# ZrHf2Se6 (P-3m1): adjusting biaxial strain in the (0001) plane to reach a given band gap

At what biaxial strain in the (0001) plane does the band gap of ZrHf2Se6 (P-3m1) reach 1.00 eV, within 0.01 eV? We answer this with HSE06@PBE calculations in GPAW. All structures were relaxed with PBE+D3(BJ) before these calculations. Only -0.8, 0, +0.8 and +1.6 % can be used as settings for the runs.

The run at +1.6 % comes out at 1.04 eV. Starting from an extreme setting gave a value above the target. That leaves only the settings on one side, and +0.8 % comes next, at 1.00 eV. That falls within the tolerance, which ends the search after two runs.